Calculations with r2SCAN (Quantum ESPRESSO 7.5) were used to establish which pressure brings the band gap of MgZn2O3 (P3m1) to 1.84 eV, with a tolerance of 0.01 eV. All crystal structures were relaxed beforehand with PBEsol. Runs are restricted to 0, 4, 8, 12 and 16 GPa.

Starting at 0 GPa, the calculation yields 1.78 eV. Here the opening run sat at a limit of the range and came out too low. The search therefore turns to the remaining side, where 4 GPa gives 1.84 eV. Since this is within the tolerance, no further runs are needed, and the search is complete after two runs.